This memo tracks a search: for Pb4TeSeS2 (C2/m), what strain along [100] under uniaxial stress brings the density to 8.020 g/cm³ within 0.004 g/cm³? Each run uses PBEsol in VASP 6.6.1. The choice is restricted to the settings we can actually run, which are 0, +1.2, +2.4 and +3.6 %.

We start at +2.4 % and get 8.047 g/cm³. So far the result is too high. We know that stretching a crystal usually lowers its density, so that points to +3.6 % as the next setting. It gives 8.018 g/cm³. Good enough: it is inside the tolerance band around 8.020 g/cm³, so no further runs are needed.